Determination of the share of Ba replaced by Sr that gives Ba (bcc) a prescribed lattice parameter a

The lattice parameter a of Ba (bcc) depends on the share of Ba replaced by Sr. The setting at which it reaches 4.83 Å, within 0.01 Å, is located here by calculations with PET-OMAD-S in UPET. The available settings are restricted to 0, 25, 50, 75 and 100 %, and no intermediate values can be computed.

The search begins at 75 %, where the value obtained is 4.73 Å. This is too low. Since a single run does not show in which direction to proceed, a second run is made at 25 %. It gives 4.83 Å. This value lies within the tolerance, so no further runs are needed.